### Ru (hcp): which biaxial strain in the (10-10) plane gave the density we were after

We used VASP with PBE to work out which biaxial strain in the (10-10) plane gave Ru (hcp) a density of 11.694 g/cm³, allowing 0.050 g/cm³ either way. Only the settings -3, -1.5, 0, +1.5 and +3 % are admissible for the calculations.

To begin with we ran at 0 %, and the result was 12.202 g/cm³. Since stretching a crystal usually lowers its density, and our value was too high, we went to +3 % next. It came out at 11.704 g/cm³. This result was close enough to the target of 11.694 g/cm³, and the search ended after two runs.